The pressure at which MgTe (P6_3/mmc) reaches a chosen lattice parameter c

We look for the pressure that brings the lattice parameter c of MgTe (P6_3/mmc) to 5.81 Å, allowing a deviation of 0.02 Å. Each run uses PET-OMAD-S in UPET 0.3.1. We are restricted to runs at 0, 2, 4, 6 and 8 GPa.

We start at 2 GPa. The result is 5.98 Å. The value so far is too high. Since pressure usually shortens the lattice parameters, the next setting to try is 4 GPa, which gives 5.89 Å.

A straight line through the last two runs reaches the target at about 5.8 GPa. The nearest available setting is 6 GPa, which gives 5.82 Å. The result at 6 GPa, 5.82 Å, lies close enough to 5.81 Å. The search ends here.